At what biaxial strain in the (100) plane does the volume per atom of Cu2CN2 (I4/mmm) reach 11.941 Å³, within 0.010 Å³? Calculations with WC in GPAW 26.7.0 were used to find out. Calculations are available only at the following settings: -2.25, -1.5, -0.75 and 0 %.

A first calculation at 0 % yields 12.010 Å³. The value so far is too high. Since stretching a crystal usually gives it more volume, the next setting to try is -1.5 %, which gives 11.879 Å³. A straight-line estimate through the last two runs lands at about -0.79 %. Since -0.75 % is the nearest available setting, that was run next, giving 11.946 Å³. With 11.946 Å³ at -0.75 %, the target of 11.941 Å³ is met. In total the search used three runs.